### Finding the strain along [0001] under uniaxial stress at which TeSeO6 (R-3) reaches a target minimum direct gap

Target: a minimum direct gap of 2.66 eV for TeSeO6 (R-3), with a tolerance of 0.02 eV. We vary the strain along [0001] under uniaxial stress and calculate each case with HSE06 in the unnamed plane-wave code. Structure relaxation was done first, with r2SCAN, and the values here build on those structures. Only -1.2, 0, +1.2 and +2.4 % are possible settings for a run here.

At +2.4 % the result is 2.43 eV.
The first run used a setting at the end of the range. Its result was too low. Only settings on one side remain. The next run uses 0 %. It gives 2.65 eV.
This is close enough to 2.66 eV, within the tolerance. The search ends after two runs.